## Strain along [001] under uniaxial stress as a means of setting the minimum optical phonon frequency of HfO2 (P4_2/nmc)

The following runs, performed with PBEsol in VASP, seek the strain along [001] under uniaxial stress that brings the minimum optical phonon frequency of HfO2 (P4_2/nmc) to 78 cm⁻¹, with a tolerance of 2 cm⁻¹. Calculations are available only at the following settings: 0, +1.5, +3 and +4.5 %.

A first calculation at 0 % returns 94 cm⁻¹. At the extreme setting used first, the value was too high. This leaves only the settings on one side to be tried. The run at +1.5 % gives 78 cm⁻¹. With 78 cm⁻¹ at +1.5 %, the target is reached. The search required two runs.